## Screening crystals that contain copper for a target density

Using VASP 6.6.1 with r2SCAN, I determine which of 16 crystals that contain copper has a density of 6.2 g/cm³, to within 0.2 g/cm³, by calculating one candidate after another.

I use the known mean atomic mass of each candidate, given in this table:

| candidate | structure | mean atomic mass (u) |
|---|---|---|
| Cu3SbTe3S | Cm | 91 |
| CuAg2Sn3 | R-3c | 106 |
| Al3Cu4 | C2/m | 48 |
| CuAgSn | I4/mmm | 97 |
| ScCuSO | Pmm2 | 39 |
| NbCu3Te2S2 | Cmm2 | 75 |
| CeCdCuO4 | I4mm | 54 |
| InCuNF | P3m1 | 53 |
| TiCu3O4 | P2/m | 38 |
| Cu3AsSe4 | Amm2 | 73 |
| InCu3AuBi | P-6m2 | 119 |
| MgCuPI | P4/mmm | 61 |
| CeCu2BiSe2O2 | P4mm | 83 |
| NiCu2Sn | Amm2 | 76 |
| TiCu | WC type | 56 |
| LaCuTeS | P2_1/c | 91 |

For crystals that contain copper, earlier results show the mean atomic mass and the density mostly rising together: a higher mean atomic mass, a higher density. I choose the candidates with this in mind.

For the first candidate, CeCdCuO4, the result is 7.2 g/cm³. The last value is too high. I continue with ScCuSO, whose mean atomic mass of 39 u is lower, and get 4.4 g/cm³. I estimate with a straight line through the last two results that the target lies at a mean atomic mass of about 49 u. The nearest remaining candidate, Al3Cu4 (48 u), gives 6.2 g/cm³. This is the crystal sought. The search is complete.